Here the question is at what pressure the volume per atom of ZnSiP2 (chalcopyrite) comes to 18.75 Å³ within 0.20 Å³, and it is answered by PBE calculations run in the unnamed plane-wave code. Runs are restricted to 0, 3, 7, 9 and 30 GPa.

A value of 19.34 Å³ is obtained in the first run, at 0 GPa. It is known that pressure lowers the volume per atom. With the current value too high, 7 GPa is chosen next and yields 18.02 Å³. The linear estimate based on the last two runs is about 3.1 GPa. Running at the nearest available setting, 3 GPa, yields 18.71 Å³. With this value inside the tolerance, the search is complete.